The target was a minimum direct gap of 1.2 eV, within 0.1 eV, among 13 crystals that contain germanium. Each candidate was calculated separately with HSE06@PBE in GPAW 26.7.0. The crystal structures had been relaxed beforehand with PBEsol. The known values of mean atomic mass for the candidates were:

```
candidate	structure	mean atomic mass (u)
K2Ge2Br3Cl3	P-4m2	57.0
Si2GePbO8	C2/m	38.7
InAgGe2O6	R-3	46.4
ZrSiGeN4	I2_12_12_1	35.4
Sr6GeCO2	Imm2	64.2
Ge3SnTe4	C2/m	105.9
Ge3SnO8	Immm	38.7
SiGeSn2N4	Pmc2_1	49.3
Ba2GeSnF12	C2/m	43.4
Zr2GeSnO8	Pmm2	41.8
CsGeI3	R3m	117.2
Cs2GePbI6	Fm-3m	130.7
Sr2Ca2SiGe	Pmn2_1	59.4
```

Among crystals that contain germanium, a higher mean atomic mass had mostly gone with a smaller minimum direct gap in earlier results, and the candidates were chosen accordingly.

Si2GePbO8 was calculated first and gave 3.1 eV. The result exceeded the target, and Sr6GeCO2, whose mean atomic mass was 64.2 u, was chosen for its higher mean atomic mass. It gave 1.3 eV. This crystal was the one sought, and no further candidates were examined.